**Searching crystals that contain oxygen for one with the wanted volume per atom**

To find which of 13 crystals that contain oxygen has a volume per atom within 0.200 Å³ of 12.783 Å³, I calculated the candidates in turn with PBE, using VASP 6.6.1. I already had the mean atomic mass for all of them:

<table>
<tr><th>candidate</th><th>mean atomic mass (u)</th></tr>
<tr><td>NaLaHfSnO6 (F-43m)</td><td>56</td></tr>
<tr><td>ZnGeSnO4 (Pmma)</td><td>46</td></tr>
<tr><td>SnPb2O4 (I4/mmm)</td><td>85</td></tr>
<tr><td>SnPb2O4 (P4_2/mbc)</td><td>85</td></tr>
<tr><td>NbSn2BiO6 (P4/mmm)</td><td>64</td></tr>
<tr><td>SrYGaO4 (I4mm)</td><td>44</td></tr>
<tr><td>Zn4AlInO7 (P6_3/mmc)</td><td>40</td></tr>
<tr><td>LiZnAsO4 (I-4)</td><td>30</td></tr>
<tr><td>Ba2SrTi3O9 (Cmmm)</td><td>43</td></tr>
<tr><td>ScAl2GaO6 (Cm)</td><td>26</td></tr>
<tr><td>Ti3SiO8 (C2/m)</td><td>25</td></tr>
<tr><td>MgHfIn6O12 (C2)</td><td>54</td></tr>
<tr><td>CrSe2O6 (P2_1/c)</td><td>34</td></tr>
</table>

For crystals that contain oxygen, previous results suggest that a higher mean atomic mass tends to mean a larger volume per atom, and I picked candidates accordingly.

1. The first candidate was ScAl2GaO6. Its volume per atom is 10.289 Å³.
2. As the last result was too low, the search moved to a higher mean atomic mass and took ZnGeSnO4 (46 u), giving 13.469 Å³.
3. The last two points, on a straight line, suggest a mean atomic mass of about 42 u. Among those left, Ba2SrTi3O9 is nearest with 43 u. It came out at 12.753 Å³.

So this one fits, and I did not need to look further.